The goal was to identify which of 11 crystals of three elements has a minimum direct gap of 5.7 eV to within 0.2 eV. For this purpose, the minimum direct gap was calculated with PBEsol in GPAW 26.7.0, one candidate after another. The structures entering the calculations were taken from an earlier relaxation with PBE.

For all candidates, the mean atomic mass is available in advance and is summarized below.

| candidate | structure | mean atomic mass (u) |
|---|---|---|
| CaSO4 | Pmn2_1 | 23 |
| Ga3InN4 | C2/m | 48 |
| GaIn2N3 | Cmc2_1 | 57 |
| Sc5InN6 | C2/m | 35 |
| SnSiO4 | P6_3mc | 35 |
| HfSi2O6 | C2 | 37 |
| ZrHfO4 | P-4m2 | 56 |
| Ge2SiN4 | I-42d | 33 |
| LiInO2 | I4_1/amd | 38 |
| SiCO4 | R-3m | 17 |
| LuTaO4 | P-4m2 | 70 |

Earlier results for crystals of three elements link a higher mean atomic mass to a smaller minimum direct gap in most cases, and this tendency served as a guide in choosing among them.

The first candidate, Ge2SiN4, gives a minimum direct gap of 2.4 eV.

The value falls short of the target, and we therefore selected SiCO4, whose mean atomic mass of 17 u is lower. Its calculation gives 5.7 eV.

The crystal thus meets the target of 5.7 eV within the tolerance and is the one the search was aimed at.